For CuSbC2O6 (R-3), the mean nearest-neighbour distance depends on pressure. The aim is a value of 1.4765 Å, within 0.0005 Å. The calculations are done with PET-MAD-S 1.6 in UPET 0.3.1. The settings at which a calculation may be performed are restricted to 0, 1.5, 3 and 4.5 GPa.

The first result is 1.4866 Å. It comes from the run at 0 GPa.

So far the result was too high. It is known that pressure usually brings the atoms closer together. That pointed to 3 GPa as the next setting. The run gave 1.4796 Å.

A linear estimate puts the target near 4.3 GPa. The nearest setting available is 4.5 GPa. There the result is 1.4765 Å.

The search ends at 4.5 GPa. The value there is 1.4765 Å, which meets the target.